## A wanted band gap and where to find it among crystals that contain germanium

In this example we search 11 crystals that contain germanium for a band gap of 3.3 eV, allowing 0.1 eV, and we calculate the band gap of one candidate at a time with LAK in VASP 6.6.1. The crystal structures used here had been relaxed beforehand with PBEsol. The mean atomic mass of each candidate is known beforehand and is listed below.

```
candidate	structure	mean atomic mass (u)
Hf2Ni2GeSn	P-4m2	111
Si3Ge	R3m	39
CoGe	P2_13	66
TaAlGe2O6	P4/mmm	45
InAu3Ge4	P-3m1	125
Mg2GeSnO6	Cm	34
GeSn3O8	Cmmm	46
SiGe2Pb	Pmm2	95
Ti2GeC	P6_3/mmc	45
TiSi2GeN4O2	P1	26
Si2GeSnO8	P1	31
```

For crystals that contain germanium, earlier results suggest that the mean atomic mass and the band gap tend to move in opposite directions: a higher mean atomic mass mostly comes with a smaller band gap. This helps us choose among the candidates. The search opens with Mg2GeSnO6, whose calculated band gap is 1.1 eV. To raise the result, a candidate with a lower mean atomic mass is selected: TiSi2GeN4O2 (26 u), giving 3.3 eV. Since this is within the tolerance of the target, this crystal is the one we were looking for.